Question: what biaxial strain in the (0001) plane gives SnPb2I6 (P-3m1) a mean nearest-neighbour distance of 3.2853 Å, within 0.0020 Å? The runs below use rVV10 as implemented in the unnamed plane-wave code. The settings I can compute are limited to -1.5, 0, +1.5 and +3 %.

The first run, at 0 %, gives 3.2652 Å. The value so far is too low. Since stretching a crystal usually moves its atoms apart, I moved to +3 %, which gives 3.2855 Å. The value is close enough to 3.2853 Å, so I end the search after two runs.